Here the question was which of 8 crystals that contain aluminium reaches an effective electron mass of 0.644 mₑ, to within 0.010 mₑ. The candidates were done one after another with LDA in VASP. The crystal structures themselves had been relaxed beforehand with a different method, PBEsol.

Previous calculations provide the minimum direct gap of all candidates, as follows:

| candidate | minimum direct gap (eV) |
|---|---|
| ZnAl3GaCdO8 (R3m) | 2.88 |
| Al3GaO6 (Cm) | 4.10 |
| Al3InAs3P (Pm) | 1.15 |
| AlGa3O6 (R3) | 3.54 |
| ScAlO3 (Cm) | 4.19 |
| Al5BP6 (Cm) | 1.40 |
| AlInCdTe4 (I-4) | 1.10 |
| LaYAl2O6 (I-42m) | 3.58 |

Among crystals that contain aluminium, a larger minimum direct gap has mostly gone with a larger effective electron mass in earlier results. I used that to guide the choice.

For the first run I took ZnAl3GaCdO8, and the result is 0.303 mₑ. The result is below the target. I therefore moved to a crystal with a larger minimum direct gap, namely ScAlO3 (4.19 eV), which gives 0.781 mₑ. Drawing a straight line through the last two points, the target should lie near a minimum direct gap of 3.81 eV. The closest remaining candidate is LaYAl2O6 at 3.58 eV, which gives 0.638 mₑ. This is close enough to the target of 0.644 mₑ, so the search ends here, after three runs.